We look for the pressure that brings the density of Ga5Sb4P (P4/mmm) to 6.81 g/cm³ (tolerance 0.03 g/cm³), using r2SCAN in VASP 6.6.1. Runs are possible only at 0, 1.5, 3, 4.5 and 6 GPa.

A run at 0 GPa opens the search with 6.63 g/cm³. The value so far is too low. Since pressure raises the density, the next run uses 1.5 GPa. It gives 6.82 g/cm³. The run at 1.5 GPa gives 6.82 g/cm³, close enough to 6.81 g/cm³. That ends the search after two runs. To reach 6.81 g/cm³ exactly, interpolation suggests a setting of about 1.42 GPa.